**Tuning the band gap of LaYO3 (C2/m) by thickness of a film with (001) faces**

At which thickness of a film with (001) faces does the band gap of LaYO3 (C2/m) reach 4.701 eV, within 0.010 eV? This is answered here by calculations with HSE06 in the unnamed plane-wave code. The crystal structures had been relaxed with LDA before these calculations. For reference, the available settings are 5.7, 11.4, 17.2 and 22.9 Å, and no others.

The first run, at 22.9 Å, gives 4.742 eV. A value above the target at the outermost setting leaves settings on one side only. The next, 17.2 Å, yields 4.737 eV. The last step went the right way but not far enough, so the next run is at 11.4 Å, further on. It gives 4.701 eV. The result meets the target within the tolerance, which ends the search after three runs.

The following table gathers these runs in the sequence in which they were performed.

| thickness (Å) | band gap (eV) |
|---|---|
| 22.9 | 4.742 |
| 17.2 | 4.737 |
| 11.4 | 4.701 |